### Locating a crystal with a set refractive index among crystals of two elements

Among 12 crystals of two elements, one with a refractive index of 2.8 (tolerance 0.1) is sought. Candidates are calculated one by one using LDA in the unnamed plane-wave code. For each candidate, the band gap from earlier calculations is as follows.

```
candidate    structure  band gap (eV)
Mg2C3             Pnnm           1.57
HfO2            P3_121           4.33
AlSb       zinc blende           1.12
AlN        zinc blende           3.25
CaO          rock salt           3.45
GeO2            P3_121           3.50
BaCl2             Pnma           4.64
BaI2              Pnma           2.93
TiO2          P4_2/nmc           2.39
GaP        zinc blende           1.38
AlP        zinc blende           1.42
AlN          NiAs type           4.94
```

Among crystals of two elements, a larger band gap has mostly gone with a lower refractive index in earlier results, and the search uses this to choose the next candidate. The first candidate is AlSb. Its refractive index comes out as 3.4. The result is too high. TiO2, with a larger band gap (2.39 eV), follows and gives 2.8. The value agrees with 2.8 within tolerance, which identifies this crystal as the one being searched for.